Which of the crystals of space group Fm-3m has the wanted elastic constant C11

Using MACE-MPA-0+D3(BJ) in MACE, candidates among 10 crystals of space group Fm-3m are calculated one by one until one has an elastic constant C11 within 4.00 GPa of 221.09 GPa.

Given data: the volume per atom of every candidate, taken from earlier calculations.

\begin{tabular}{lr}
\hline
candidate & volume per atom (Å³) \\
\hline
Ba2TaBiO6 & 16.217 \\
BaSrHf2O6 & 14.311 \\
BaTi2PbO6 & 12.598 \\
Cs2PtI6 & 41.667 \\
TiCd2SiO6 & 10.275 \\
Sr2HfGeO6 & 12.383 \\
NaLiTa2O6 & 12.368 \\
BaZr2PbO6 & 14.907 \\
LiLaSn2O6 & 13.139 \\
ZrTiPb2O6 & 13.408 \\
\hline
\end{tabular}

Guide for the choice: in earlier results for crystals of space group Fm-3m, the elastic constant C11 is mostly lower where the volume per atom is larger.

1. Candidate one, Sr2HfGeO6, has an elastic constant C11 of 317.73 GPa.
2. Too high. Next is Ba2TaBiO6, chosen for its larger volume per atom of 16.217 Å³, and it gives 259.40 GPa.
3. Above the target: a larger volume per atom is needed, and Cs2PtI6, at 41.667 Å³, gives 16.70 GPa.

Result: no crystal found. From the results so far and the rule that guided the search, the wanted crystal should have a volume per atom between 16.217 Å³ and 41.667 Å³, yet none of the untried candidates falls in that range. The closest result was that of Ba2TaBiO6, with 259.40 GPa.